A screen of crystals of four elements by formation energy

The question here is which of 14 crystals of four elements reaches a formation energy of -0.400 eV/atom, give or take 0.080 eV/atom. We calculated the formation energy one candidate at a time, using PBEsol in VASP.

The table below lists the mean nearest-neighbour distance of each candidate, taken from earlier calculations.

| candidate | mean nearest-neighbour distance (Å) |
|---|---|
| HfCd4SiO8 (P2/m) | 2.03 |
| Ti3Co2Pt2Si (Pm) | 2.39 |
| NiCuIrRu (F-43m) | 2.54 |
| Hf2Si3GeN8 (Cm) | 1.86 |
| Li3Ag3H5Br (P3m1) | 2.13 |
| Hg2PbSeS2 (I-4m2) | 2.63 |
| YGaRu3Bi (P-6m2) | 2.68 |
| Cs2Ge2Br3Cl3 (P-4m2) | 2.87 |
| Ti2NbPbO6 (P4/mmm) | 2.07 |
| MgZnAgPb (F-43m) | 2.99 |
| Al2In5SbAs6 (Imm2) | 2.59 |
| MgTiInC (P-6m2) | 2.37 |
| BaIn2AgIr (I4mm) | 2.85 |
| Sb2As2Te3Se3 (C2/m) | 2.77 |

Earlier results for crystals of four elements show that those with a larger mean nearest-neighbour distance mostly have a higher formation energy. We used this to guide which candidate to try. First we calculated Ti2NbPbO6: -2.092 eV/atom. The value is below the target, so we picked Cs2Ge2Br3Cl3, which has a larger mean nearest-neighbour distance (2.87 Å). Its result is -1.319 eV/atom. This is lower than we want, so we went to MgZnAgPb, whose mean nearest-neighbour distance of 2.99 Å is larger. We get 0.086 eV/atom. We made three runs in total and did not find the crystal we were after. From what we have seen so far, and following the rule that guided the search, its mean nearest-neighbour distance should be somewhere between 2.87 Å and 2.99 Å. Unfortunately, no candidate we have not tried yet lies between those two values. The best we managed was 0.086 eV/atom, for MgZnAgPb.